Adjusting the pressure to obtain a chosen band gap for BN (P6_3/mmc)

To find the pressure at which BN (P6_3/mmc) has a band gap of 3.419 eV, within 0.020 eV, a series of LDA calculations was run in Quantum ESPRESSO 7.5. Runs can be performed at 0, 1, 2 and 3 GPa, and at no settings in between.

Starting from 2 GPa, the first result is 3.144 eV. The first value lies below the target, but with only one point the direction is unclear. A second run at 0 GPa gives 3.426 eV. Since this falls within the tolerance, the search is finished.